Here the goal is a band gap of 1.20 eV, to within 0.20 eV, among 10 crystals of space group C2. I did the calculations one by one with RPBE in VASP 6.6.1. All geometries had been relaxed with PBEsol before I ran these calculations.

Here are the candidates with their known mean atomic mass:

```json
[
  {"candidate": "SiSnSe4", "mean atomic mass (u)": 77.11},
  {"candidate": "Ga3AuPt2", "mean atomic mass (u)": 132.72},
  {"candidate": "ZrSiO4", "mean atomic mass (u)": 30.55},
  {"candidate": "Al2In2Se3S3", "mean atomic mass (u)": 61.67},
  {"candidate": "W2MoSiGe5", "mean atomic mass (u)": 94.98},
  {"candidate": "TiGe2O6", "mean atomic mass (u)": 32.12},
  {"candidate": "ZrRuSi2Ge2", "mean atomic mass (u)": 65.62},
  {"candidate": "SiSnS4", "mean atomic mass (u)": 45.84},
  {"candidate": "GaAu", "mean atomic mass (u)": 133.35},
  {"candidate": "SnSiO4", "mean atomic mass (u)": 35.13}
]
```

For crystals of space group C2, earlier results show that those with a higher mean atomic mass mostly have a smaller band gap, so I used that to guide the choice.

For TiGe2O6, my first candidate, the band gap is 4.15 eV.

This is too high, so a crystal with a higher mean atomic mass is next: W2MoSiGe5, with 94.98 u. It gives 0.00 eV.

Fitting a straight line to the last two results, the target should be at a mean atomic mass of roughly 76.80 u. The closest remaining candidate is SiSnSe4 (77.11 u), which gives 1.11 eV.

This crystal is the one I was searching for.